### The density of Zn2Si (antifluorite) as a function of biaxial strain in the (001) plane

Goal: a density of 5.400 g/cm³ for Zn2Si (antifluorite), within 0.008 g/cm³, by choice of biaxial strain in the (001) plane. The runs are done with r2SCAN+D4 in VASP. Only the settings -2, -1, 0, +1 and +2 % are available for runs.

We start at 0 % and obtain 5.360 g/cm³. The value so far is too low. Since stretching a crystal usually lowers its density, the next run uses -1 %. It gives 5.394 g/cm³. This falls within the tolerance. The search is complete after two runs.